The biaxial strain in the (001) plane that gives SnCO4 (Cc) a chosen strain normal to the plane

For SnCO4 (Cc), the strain normal to the plane depends on biaxial strain in the (001) plane. The aim is a value of 1.362 %, within 0.100 %. The calculations are done with PBEsol in GPAW 26.7.0. The settings at which a calculation may be performed are restricted to -2, -1, +1 and +2 %.

At +1 %, the first run yields -0.481 %.

So far the result was too low. It is known that a crystal that is stretched in a plane usually gets thinner across it. That pointed to -1 % as the next setting. The run gave 0.575 %.

A linear estimate puts the target near -2.5 %. The nearest setting available is -2 %. There the result is 1.292 %.

The target is met within the tolerance. That ends the search after three runs.